This section finds, by LDA calculations in SIESTA, the biaxial strain in the (11-20) plane at which the band gap of GaN (wurtzite) comes within 0.010 eV of 2.287 eV. Calculations are available only at -3.6, -2.4, -1.2 and 0 %.

At −3.6 %, the calculation yields 2.427 eV. The value from the first run, taken at the outermost setting, was too high. This left one side of the range open, and −2.4 % was tried next, with the result 2.364 eV. The straight line through the previous two results meets the target at roughly −0.9 %, so the next run is at −1.2 %, the closest setting available. It gives 2.288 eV. This satisfies the tolerance for the target value 2.287 eV, and the search ends after three runs.